Question: at which pressure does the volume per atom of ScTaO4 (Cmc2_1) reach 11.43 Å³, within 0.06 Å³? I answer it with PBEsol calculations in GPAW. I can only run the calculations at 0, 3, 6 and 12 GPa.

I start at 0 GPa, which gives 12.63 Å³. The last result is too high, and pressure lowers the volume per atom. I therefore chose 6 GPa as the next setting. Result: 11.94 Å³. A straight line through the last two runs reaches the target at about 10.4 GPa. The nearest available setting is 12 GPa, which gives 11.43 Å³. This is close enough to 11.43 Å³, and the search ends.